The runs below search 10 crystals that contain molybdenum for one with a Fermi velocity of 3.359 ×10⁵ m/s, within 0.200 ×10⁵ m/s. Candidates are taken in turn, and each is calculated with r2SCAN in the unnamed plane-wave code. Structural relaxation was done in a separate, earlier step with PBEsol, and the values here were computed on the resulting structures. For every candidate, the mean atomic mass is known in advance and is listed in the following table.

```
candidate  structure  mean atomic mass (u)
TiCu2Mo         P4mm                    68
TiMoC            R3m                    52
CrMoCN          P3m1                    43
RhMo            R-3m                    99
CoCuAgMo       F-43m                    82
AgMo            R-3m                   102
CoMo          P4/mmm                    77
CoCu2Mo         P4mm                    70
ErNbMo2         P2/m                   113
TaMoC2          R-3m                    75
```

Since earlier results for crystals that contain molybdenum show that those with a higher mean atomic mass mostly also have a higher Fermi velocity, the mean atomic mass served as a guide in choosing the next candidate.

The search starts with CrMoCN, whose Fermi velocity comes out at 2.488 ×10⁵ m/s. The value falls short, so TiMoC is calculated next, as its mean atomic mass of 52 u is higher. This gives 2.717 ×10⁵ m/s. Drawing a straight line through the two most recent results places the target near a mean atomic mass of 77 u. The nearest remaining candidate is CoMo (77 u), which yields 6.101 ×10⁵ m/s. The result is too high. A crystal with a lower mean atomic mass is chosen next, namely CoCu2Mo, with 70 u, and the calculation gives 3.363 ×10⁵ m/s. With this the search ended, since this crystal meets the target of 3.359 ×10⁵ m/s, after four runs in total.